The question for this part of the work was at what pressure the lattice parameter b of ZnIn2O4 (Pnma) comes to 3.2590 Å, within 0.0030 Å. We answered it with PBEsol calculations in VASP. The set of settings we were able to run comprises 0, 1.5, 3, 4.5 and 6 GPa and nothing else.

We began at 0 GPa and obtained 3.2909 Å.

Since pressure usually shortens the lattice parameters, and the value found so far was too high, the search shifted to 3 GPa, where the result was 3.2609 Å. This brought the search to an end after two runs: the setting 3 GPa gives 3.2609 Å, as close to 3.2590 Å as required.